Which of 8 crystals of three elements has an elastic constant C13 of 84.7 GPa, within 3.0 GPa? The elastic constant C13 is calculated for one candidate at a time, with MACE-MPA-0+D3(BJ) in MACE. Earlier calculations provide the volume per atom. The table shows it for each candidate.

```
candidate  structure  volume per atom (Å³)
Mg3Zn2O5        R-3m                 9.599
ZrSiTe        P4/nmm                20.364
Ga4Se3S         P3m1                24.203
In8Se7S         P3m1                29.832
Si4SnC5          R3m                11.406
LiInSe2        P-4m2                25.425
Ga3AsP2        I-4m2                21.090
Cs2RbI3       I4/mmm                53.327
```

Earlier results for crystals of three elements help here. In these, the elastic constant C13 is mostly lower when the volume per atom is larger.

Cs2RbI3 is calculated first. Its elastic constant C13 is 2.3 GPa. Too low. Next is Ga3AsP2, whose volume per atom is smaller (21.090 Å³). The result is 64.2 GPa. A linear estimate from the last two results gives a volume per atom of about 10.414 Å³. The closest remaining candidate is Mg3Zn2O5 (9.599 Å³). Its result is 94.0 GPa. Draw a straight line through the last two results. It meets the target at a volume per atom of about 13.185 Å³. So we try Si4SnC5, whose volume per atom is 11.406 Å³. It gives 83.7 GPa. So this is the crystal we wanted. It meets 84.7 GPa.